Among 10 crystals that contain germanium, one with a band gap of 0.56 eV is sought. The tolerance is 0.10 eV. Candidates are calculated one after the other with r2SCAN in the unnamed plane-wave code. For all candidates, the mean atomic mass is known in advance. The values follow.

| candidate | structure | mean atomic mass (u) |
|---|---|---|
| LiGeN | P6_3mc | 31 |
| BaMnGe | P4/nmm | 88 |
| Ge3N4 | P6_3/m | 39 |
| Ge2SiN4 | Pm | 33 |
| BeCu2GeSe4 | I-4 | 66 |
| PdGe | Pnma | 90 |
| RbGeF3 | cubic perovskite | 43 |
| CdGeAs2 | I-42d | 84 |
| Ni3Ge | Cu3Au type | 62 |
| GeSe2 | I-42d | 77 |

The candidates are crystals that contain germanium. For such crystals that contain germanium, earlier results link a higher mean atomic mass with a smaller band gap in most cases. The choice relies on this link.

The opening candidate is RbGeF3, with a result of 2.06 eV. Too high. The next pick is BeCu2GeSe4, whose mean atomic mass is higher, at 66 u. The result is 0.62 eV. The match is found. The search ends here, after two runs.